The aim is to find, by calculation with PET-OMAD-S in UPET 0.3.1, the pressure for which the change in volume per atom of Cd4TeSeS2 (Pm) equals -0.89 % within 0.10 %. Calculations are available at 0.5, 1, 1.5 and 2 GPa and at no other settings.

Starting at 1 GPa gives a value of -1.84 %.

This is too low. Since a single run does not show in which direction to move, a second run is made at 2 GPa. It gives -3.51 %.

A straight line through the last two runs reaches the target at about 0.43 GPa. The nearest available setting is 0.5 GPa, which gives -0.94 %.

That is close enough to the target of -0.89 %, so no further run is needed.